The aim here is to find the biaxial strain in the (11-20) plane at which the volume per atom of AlIn2P3 (P3m1) reaches 24.573 Å³, to within 0.050 Å³. This was done with calculations using PBE in CP2K. Because the available runs cover just -1, 0, +1 and +2 %, the question can only be answered to the resolution of these settings.

At −1 %, the first calculation gives 24.275 Å³. It is known that stretching a crystal usually gives it more volume. As the result up to this point was too low, this pointed towards +1 %, which gave 24.938 Å³. The last two runs, joined by a straight line, point to about −0.1 %. At 0 %, the closest setting to that, the value is 24.600 Å³. As this falls within the tolerance, no further runs were needed.